Which of 14 crystals that contain molybdenum has a formation energy of -0.7225 eV/atom, within 0.0500 eV/atom? The formation energy is determined for one candidate at a time with VASP 6.6.1 using PBE+D3(BJ). The mean atomic mass of every candidate is already known and is listed in the following table.

| candidate | structure | mean atomic mass (u) |
|---|---|---|
| TaMo3S8 | P-6m2 | 60.4 |
| TaMoTe2Se2 | P3m1 | 115.0 |
| ZrMoS4 | Cm | 52.6 |
| ReMoTe4 | P-6m2 | 132.1 |
| TaMoS4 | Pm | 67.5 |
| VWMo2S3O5 | Cm | 50.2 |
| VMo3Se4S4 | P3m1 | 65.2 |
| ReMoTe2S2 | P3m1 | 100.2 |
| NbWMo2Se5S3 | Pm | 80.0 |
| Mo2TeSe3 | Pmc2_1 | 92.7 |
| VMoS4 | P-3m1 | 45.9 |
| Ta2Mo2Te3S5 | Cm | 91.4 |
| NbW2MoTe8 | Pm | 131.4 |
| MoO3 | Ama2 | 36.0 |

Earlier results for crystals that contain molybdenum show that those with a higher mean atomic mass mostly have a higher formation energy, and this trend guided the choice of candidates.

1. Calculated first, TaMo3S8 has a formation energy of -1.0346 eV/atom.
2. Too low a result leads next to NbWMo2Se5S3, whose mean atomic mass of 80.0 u is higher, and the calculation gives -0.8142 eV/atom.
3. The linear estimate points to a mean atomic mass of about 88.2 u, and among the crystals still available Ta2Mo2Te3S5, at 91.4 u, lies closest. It gives -0.7570 eV/atom.

This value matches the target of -0.7225 eV/atom within the tolerance, so this crystal is the one sought.